Calculations with PBEsol in Quantum ESPRESSO are used to determine the biaxial strain in the (0001) plane at which the density of PbSbAsO6 (P312) equals 6.761 g/cm³, within a tolerance of 0.020 g/cm³. Runs are available at -2.4, -1.2, 0, +1.2 and +2.4 % and at no other settings.

A first calculation is made at 0 %. The result is 6.678 g/cm³. It is known that stretching a crystal usually lowers its density. With the present value too low, the search therefore continues with -2.4 %, and the result is 6.838 g/cm³.

A straight line through the last two runs reaches the target at about -1.2 %. The nearest available setting is -1.2 %, which gives 6.756 g/cm³. Since this is within the tolerance, the search is complete.